# Finding the biaxial strain in the (0001) plane that gives Si3N4 (P6_3/m) a chosen mean nearest-neighbour distance

At which biaxial strain in the (0001) plane does the mean nearest-neighbour distance of Si3N4 (P6_3/m) reach 1.7448 Å, to within 0.0006 Å? Calculations with PBE in Quantum ESPRESSO are used to find out. A run may be requested at 0, +0.5, +1 and +1.5 %, but not at any other setting.

We begin at +1.5 %, which gives 1.7565 Å. So far the result is too high. Given that stretching a crystal usually moves its atoms apart, the setting on the side indicated is +0.5 %, and it yields 1.7497 Å. A linear estimate from the last two runs puts the target at roughly -0.22 %. We therefore run at 0 %, the closest available setting, and obtain 1.7445 Å. The result falls within the tolerance, so no further runs are needed. In all, three runs were made.